We search 14 crystals of space group Cmmm for a maximum zone-centre phonon frequency without LO shift of 346.89 cm⁻¹, within 20.00 cm⁻¹. Each candidate is calculated in turn with PBEsol in the unnamed code.

The mean atomic mass of each candidate is already known. It is listed below.

| candidate | mean atomic mass (u) |
|---|---|
| LuSc2F9 | 36.32 |
| TaSbSe4 | 103.10 |
| Al3Pd5 | 76.63 |
| Hf3GeO8 | 61.34 |
| AlWSe4 | 87.78 |
| BaZn3O4 | 49.68 |
| SiSn2PbO8 | 50.06 |
| TaNbMo4 | 109.61 |
| NbWO4 | 56.79 |
| ZrSnO4 | 45.66 |
| BaNi3O4 | 47.18 |
| NbMo3N4 | 54.60 |
| W2MoS9 | 62.68 |
| Y2AlGaNi8 | 62.01 |

Earlier data on crystals of space group Cmmm show a trend. A higher mean atomic mass mostly comes with a lower maximum zone-centre phonon frequency without LO shift. First candidate: NbMo3N4. Result: 600.78 cm⁻¹. This is too high. A crystal with a higher mean atomic mass is next: AlWSe4, with 87.78 u. It gives 351.75 cm⁻¹. This is the crystal sought. The search ends after two runs.